The question is which of 10 crystals that contain niobium has a shear modulus of 88.40 GPa, within 5.00 GPa. The shear modulus was calculated for one candidate at a time, with PET-OMat-S in UPET 0.3.1.

Earlier calculations provide the formation energy for every candidate, as shown in the following table.

| candidate | formation energy (eV/atom) |
|---|---|
| NbWSi4 (Cmmm) | -0.3868 |
| Nb7MoN8 (Pmm2) | -0.9631 |
| TaNbN2 (Fdd2) | -1.1771 |
| TaNbBi2 (Cm) | 0.5014 |
| Zr2NbCN2 (P3m1) | -1.3462 |
| Nb3AlRhMo3 (Pmm2) | -0.2048 |
| ZrNb4CrN6 (P3m1) | -0.9872 |
| Zr2NbNiSi4 (Pm) | -0.5812 |
| Nb3CN2 (Immm) | -0.8315 |
| TaNbB2 (Cc) | -0.7857 |

For crystals that contain niobium, previous results indicate that the formation energy and the shear modulus tend to move in opposite directions: where the formation energy is higher, the shear modulus is mostly lower. This informs the order of candidates.

The first candidate is NbWSi4, with a calculated shear modulus of 137.69 GPa. Since the result is above the target, I chose a crystal with a higher formation energy, namely Nb3AlRhMo3 (-0.2048 eV/atom), which gave 90.35 GPa. That matches the target of 88.40 GPa, so this crystal is the one looked for.